Matching a target volume per atom within a set of crystals of space group Amm2 that contain sulfur

Which of 8 crystals of space group Amm2 that contain sulfur has a volume per atom of 25.5 Å³, to within 0.2 Å³? To answer this, candidates are calculated one after another with PBE in VASP 6.6.1.

The following table gives the known mean atomic mass for every candidate.

| candidate | mean atomic mass (u) |
|---|---|
| Cu3CS | 47 |
| Cd3CoS4 | 66 |
| CsHf2AlS5O | 69 |
| Mg2Zn2TeS3 | 50 |
| RbHf2AlS5O | 65 |
| ZrTiS3O | 42 |
| MgCd2HgS4 | 72 |
| KHf2AlS5O | 60 |

For crystals of space group Amm2 that contain sulfur, earlier results indicate that the volume per atom is mostly larger where the mean atomic mass is higher. This trend is used to choose the next candidate. The first candidate is RbHf2AlS5O, with a calculated volume per atom of 23.2 Å³. The value is below the target. A higher mean atomic mass is therefore sought, and MgCd2HgS4 (72 u) is calculated next, giving 25.5 Å³. Accordingly, this is the crystal sought, and the search is concluded.